For MoSeS (P-6m2) we ask which biaxial strain in the (0001) plane gives a band gap of 0.89 eV within 0.02 eV. The answer comes from a series of SCAN calculations carried out in VASP. The structures used here had already been relaxed with another method, PBE+D3(BJ). We can only run the calculation at the following settings: -0.75, 0, +0.75 and +1.5 %.

At 0 %, the starting point, the result is 0.72 eV. The result falls short of the target. To see which way to go, we make a second run at −0.75 %, giving 0.88 eV. That is within the tolerance, and the search ends here.